Which of 11 crystals that contain calcium has a density of 4.1 g/cm³, within 0.2 g/cm³? Candidates are calculated one after another with rSCAN in VASP. The following table gives the mean atomic mass of each candidate, known in advance.

```
candidate            mean atomic mass (u)
CaPd2As2 (I4/mmm)                   80.55
CaGeS2 (R-3m)                       44.21
CaPb2 (P6_3/mmc)                   151.49
BaCa2PbBiSbS (I4mm)                112.50
BaCaHf2O6 (Amm2)                    63.04
BaCa3Sb2O (I4mm)                    73.87
CaGeO3 (R-3c)                       32.14
CaZnSe2 (P3m1)                      65.85
CaTi2PbO6 (P4/mmm)                  43.90
Ca3Ag3SbAsP (P-6)                   74.61
CaSnB2O6 (R-3)                      27.64
```

The choice is guided by a trend seen in earlier results for crystals that contain calcium: the mean atomic mass and the density mostly rise together.

The search starts with CaPb2, for which 7.8 g/cm³ is obtained. This is too high, so a crystal with a lower mean atomic mass is taken next: CaZnSe2, with 65.85 u. It gives 3.8 g/cm³. A straight line through the last two points meets the target at a mean atomic mass of about 72.27 u. The nearest remaining crystal is BaCa3Sb2O (73.87 u), which gives 4.3 g/cm³. The search among the crystals ends here, since this one fulfils the condition.